Among 15 films that contain gallium, a crystal is sought whose surface energy lies within 0.1 J/m² of 1.7 J/m². The surface energy is obtained candidate by candidate from LDA calculations in Quantum ESPRESSO.

For each candidate, the mean nearest-neighbour distance has been determined in earlier calculations. These values are as follows.

```
candidate	crystal structure	film	mean nearest-neighbour distance (Å)
GaInO3(10-10)	P6_3/mmc	8.6 Å	1.947
GaAlP2(100)	P-4m2	5.8 Å	2.322
Al2Ga3P5(010)	Cm	3.8 Å	2.267
GaIn2P3(100)	Imm2	4.0 Å	2.344
Ga3AlN4(010)	Cm	6.3 Å	1.837
Al2Ga3As2P3(11-20)	R3m	7.8 Å	2.345
GaInBi2(001)	P-4m2	19.0 Å	2.954
Ga2O3(100)	C2/m	17.7 Å	1.851
GaInN2(11-20)	P3m1	5.0 Å	1.919
Ga3AsP2(100)	I-4m2	3.9 Å	2.286
GaAl3As4(11-20)	R3m	6.0 Å	2.425
AlGaO3(11-20)	R3c	9.7 Å	1.843
AlGaInN3(001)	P2_1	9.8 Å	1.887
GaInAsN(11-20)	P3m1	5.3 Å	2.129
GaIn2As3(100)	I-4m2	6.2 Å	2.527
```

Earlier results for films that contain gallium show that those with a larger mean nearest-neighbour distance mostly have a lower surface energy, and this guides the choice of candidates.

The search started from Ga3AlN4(010), for which the calculated surface energy is 2.2 J/m². Since the value exceeds the target, the next candidate was chosen with a larger mean nearest-neighbour distance. This is GaInAsN(11-20), at 2.129 Å, and the result was 0.3 J/m². The last two results, taken on a straight line, point to a mean nearest-neighbour distance of approximately 1.914 Å. This is best matched among the remaining crystals by GaInN2(11-20), with 1.919 Å. The result was 1.7 J/m². The result matches the target of 1.7 J/m², so this is the crystal that was looked for.